Search among lead-doped crystals for a given change in volume per atom

Which of the 10 lead-doped crystals has a change in volume per atom of 3.6 %, within 0.1 %, is found by calculating candidates in turn with PBE in VASP 6.6.1. From earlier calculations, the distance to the site's neighbours of every candidate is known. The values are:

```
candidate	crystal structure	defect	mean distance to neighbours (Å)
HfTa2Nb4N7	C2/m	Pb-doped, cell of 42 atoms	2.4152
HfTiN2	Cmmm	Pb-doped, cell of 24 atoms	2.4302
Ga3InN4	P3m1	Pb-doped, cell of 32 atoms	2.2385
Cu2O	Pn-3m	Pb-doped, cell of 24 atoms	2.4198
Mg2CuAgAs2	P-4m2	Pb-doped, cell of 24 atoms	2.9167
Al3GaO6	R-3	Pb-doped, cell of 40 atoms	2.2657
TaNb2C3	P-3m1	Pb-doped, cell of 24 atoms	2.3702
Hf2Al3Cu	R-3m	Pb-doped, cell of 24 atoms	2.7586
Al4As3P	P-43m	Pb-doped, cell of 32 atoms	2.7689
Ba2ZrTiO6	Fm-3m	Pb-doped, cell of 40 atoms	2.9091
```

Among lead-doped crystals, a larger distance to the site's neighbours has mostly gone with a smaller change in volume per atom in earlier results. The search uses this as a guide. First candidate: Pb-doped Al3GaO6, with 4.4 %. The last result is too high, so the next candidate has a larger distance to the site's neighbours: Pb-doped TaNb2C3, with 2.3702 Å. It gives 3.6 %. The tolerance is met, and the search ends with this crystal.